In this example we wanted to know at which thickness of a film with (001) faces the band gap of CaC2 (I4/mmm) reached 1.324 eV, within 0.030 eV. We answered this with PBEsol calculations in the unnamed plane-wave code. We could only run calculations at 6.3, 9.5, 12.7 and 15.8 Å, so we limited the search to these settings.

As a starting point we chose 6.3 Å. The result was 1.956 eV. We had started at one end of the range, and the result there was already too high. Because no setting lay further out on that side, the search could only continue in the other direction. The next run used 9.5 Å and returned 1.561 eV. The value moved toward the target but did not reach it. We went further to 15.8 Å, which gave 1.312 eV. This was within the tolerance, so the search stopped here.